Using GPAW with HSE06@PBE, we calculate the ionisation energy of 14 films with (001) faces, one at a time, until one reaches 7.3 eV within 0.2 eV. Before the calculations, the structures were relaxed using LDA.

Earlier calculations provide the following band gaps for the candidates.

```
candidate       crystal structure                    film  band gap (eV)
ZrSO(001)                   P2_13                  11.3 Å          3.171
MgSiO3(001)                  Pnma                   7.1 Å          5.293
SiGe(001)                    Pmma        22.0 Å, H-capped          1.234
ZnSnO3(001)                  C2/m                  17.4 Å          3.139
NaF(001)                rock salt                   9.0 Å          7.831
PdPtSe2S2(001)             P2_1/c                   8.4 Å          0.565
TaNO(001)                  P2_1/c                   7.6 Å          3.146
ZrHfO4(001)                P2_1/c                  10.7 Å          5.416
Na4Br2O(001)               I4/mmm                  21.8 Å          3.762
Si5Se2O8(001)                   –  9 Å, Se at the surface          3.469
MgO(001)                rock salt                  10.4 Å          5.239
RbF(001)                rock salt                  16.4 Å          6.803
MgCdO2(001)                     –  8 Å, Cd at the surface          1.526
HfO2(001)                  rutile                   4.8 Å          4.092
```

For films with (001) faces, earlier results suggest that the ionisation energy is mostly higher where the band gap is larger, and the search follows this trend.

PdPtSe2S2(001) comes first, and its ionisation energy is 5.2 eV. The result is below the target. Next is Si5Se2O8(001), with a larger band gap of 3.469 eV, giving 7.2 eV. This is the crystal we were after, which completes the search.